For ZrTiSe4 (single layer), we vary the share of Se replaced by Te until the mean nearest-neighbour distance matches 2.82 Å to within 0.01 Å, calculated with PET-OMat-S in UPET 0.3.1. The accessible settings are restricted to 0, 37.5, 62.5, 87.5 and 100 %.

Starting from 37.5 %, the calculation gives 2.65 Å. Too low, but a single point leaves the direction open, so a second run follows at 0 %. It yields 2.61 Å. That step was in the wrong direction. A run on the opposite side, at 62.5 %, yields 2.69 Å. Right direction, insufficient step: we continue to 100 % and obtain 2.82 Å. The search is complete after four runs, since this value matches the target within the tolerance.